We look among 9 films that contain tantalum for one with an ionisation energy of 8.00 eV, within 0.10 eV. The ionisation energy is calculated for one candidate at a time, with PBE0@PBE in GPAW 26.7.0. The crystal structures were relaxed with PBE beforehand.

For each candidate, the band gap is known from earlier calculations. The values are as follows.

\begin{tabular}{lrrr}
\hline
candidate & crystal structure & film & band gap (eV) \\
\hline
TaNbO5(010) & Cm & 5.8 Å & 5.2 \\
Ta3N5(001) & Cmcm & 20.7 Å & 3.1 \\
TaAlO4(010) & Pbcn & 5.7 Å & 7.0 \\
TaNO(001) & P2\_1/c & 5.2 Å & 3.8 \\
YTaO4(010) & C2/c & 16.6 Å & 6.2 \\
Na2TaNbO6(11-20) & R-3 & 11.1 Å & 5.4 \\
TaGaC2(11-20) & R3m & 3.4 Å & 2.3 \\
LiTaO3(11-20) & R3c & 10.4 Å & 6.0 \\
Ta2O5(010) & Pmmn & 6.6 Å & 4.4 \\
\hline
\end{tabular}

In earlier results for films that contain tantalum, a higher ionisation energy mostly comes with a larger band gap. Candidates are chosen with this in mind.

The first candidate is TaNO(001). Its ionisation energy comes out at 7.49 eV. Since the value is too low, we try Ta2O5(010). Its band gap of 4.4 eV is larger. The result is 7.24 eV. For Ta2O5(010), the value went the wrong way. The band gap alone does not decide the result. We continue. Since the value is too low, we try TaNbO5(010). Its band gap of 5.2 eV is larger. The result is 7.83 eV. Linear estimate: a band gap of about 5.4 eV. Nearest remaining candidate: Na2TaNbO6(11-20), at 5.4 eV. Result: 7.98 eV. It meets the target within the tolerance. The search ends after four runs.